This search looks for the share of Al replaced by In at which the formation energy of Al3GaO6 (R3) equals -2.850 eV/atom, to within 0.060 eV/atom. All runs are done with PBEsol in ABINIT 10.8.3. Runs can only be done at 0, 33.3, 66.7 and 100 %.

Starting at 66.7 %, the calculation gives -2.029 eV/atom. Too high so far. To learn the direction, a second run is made at 0 %, giving -2.818 eV/atom. That lies within the tolerance around the target of -2.850 eV/atom. The search stops here.